### Adjusting pressure to reach a set band gap for KNa2CuO2 (I4mm)

r2SCAN calculations in GPAW 26.7.0 are used to find at which pressure the band gap of KNa2CuO2 (I4mm) equals 2.28 eV, within 0.02 eV. The accessible settings are limited to 0, 4, 8 and 12 GPa, and no intermediate values can be run.

At 0 GPa, the first run gives 2.02 eV.

With the first run at the end of the available range and its result too low, all remaining candidates lie on one side. 4 GPa is tried next and gives 2.28 eV.

That result lies within the tolerance, so the search stops here after two runs.